At what biaxial strain in the (001) plane does HfTiSi2 (P2_1/m) get a mean nearest-neighbour distance of 2.563 Å, within 0.003 Å? Calculations with r2SCAN in VASP answer that. As for the grid, it covers -1.2, 0, +1.2 and +2.4 % and nothing in between, since no other settings could be run.

Starting at 0 %, the result is 2.524 Å. Here the physics helps: stretching a crystal usually moves its atoms apart. With the current value too low, the search moves to +1.2 %, giving 2.545 Å. The last two results, joined by a straight line, hit the target at roughly +2.2 %. So next is +2.4 %, giving 2.562 Å. With that, the target is met within tolerance and no further runs are needed.